Which pressure brings Si (diamond) to the target mean nearest-neighbour distance?

This part looks for the pressure that gives Si (diamond) a mean nearest-neighbour distance of 2.3140 Å, within 0.0030 Å. All runs use PBE in SIESTA 5.4.2. The workflow supports runs at 0, 2, 4, 6 and 8 GPa and at no other settings.

We start at 6 GPa, which gives 2.3292 Å.

The value so far is too high. Since pressure usually brings the atoms closer together, the next setting to try is 8 GPa, which gave 2.3159 Å.

This is close enough to the target of 2.3140 Å, and the search ends after two runs.